The strain along [100] under uniaxial stress is sought at which Si3SnO8 (Cmmm) has a volume per atom of 9.14 Å³, within 0.01 Å³, using calculations with rigid-ion Morse in LAMMPS 22 Jul 2025. Runs could be performed at -1.2, 0, +1.2 and +2.4 % and at no other settings.

The initial run at +1.2 % yields 9.24 Å³. It is known that stretching a crystal usually gives it more volume. As the current value is too high, the next run uses −1.2 % and gives 9.14 Å³. The search thus ends after two runs, the target of 9.14 Å³ being met within the tolerance.